Among 13 crystals that contain carbon, the search looks for a formation energy of -0.4129 eV/atom, within 0.0500 eV/atom. Each candidate is calculated in turn with PBEsol in GPAW.

For each candidate, the volume per atom from earlier calculations is as follows.

| candidate | volume per atom (Å³) |
|---|---|
| Ni6BC2 (P-62m) | 8.5 |
| Ti2C (Fd-3m) | 13.0 |
| TiMoCN (R3m) | 9.8 |
| Ta4BC (P4/mcc) | 13.1 |
| HfC (WC type) | 12.9 |
| Ti7TaC4 (R3m) | 13.1 |
| LuFe2B2C (I4/mmm) | 10.5 |
| Sn2CS (P6_3/mmc) | 17.6 |
| HfMoPC (P3m1) | 13.5 |
| SiGe2C (P3m1) | 16.3 |
| Hf3Fe6Sn2C (P-3m1) | 13.4 |
| NbSi2C3 (P3m1) | 11.6 |
| Re3SnC (Pm-3m) | 13.9 |

Earlier results for crystals that contain carbon show that those with a larger volume per atom mostly have a higher formation energy. This guides the choice here.

1. First: SiGe2C, with a formation energy of 0.4489 eV/atom.
2. That is too high, so a crystal with a smaller volume per atom is next: NbSi2C3, at 11.6 Å³. It gives 0.0318 eV/atom.
3. The result exceeds the target, so the search moves to a smaller volume per atom: TiMoCN (9.8 Å³) yields -0.8452 eV/atom.
4. On a straight line through the last two points, the target lies near a volume per atom of 10.7 Å³. LuFe2B2C (10.5 Å³) is nearest and yields -0.3972 eV/atom.

That matches the target of -0.4129 eV/atom, so this is the crystal sought. The search ends after four runs.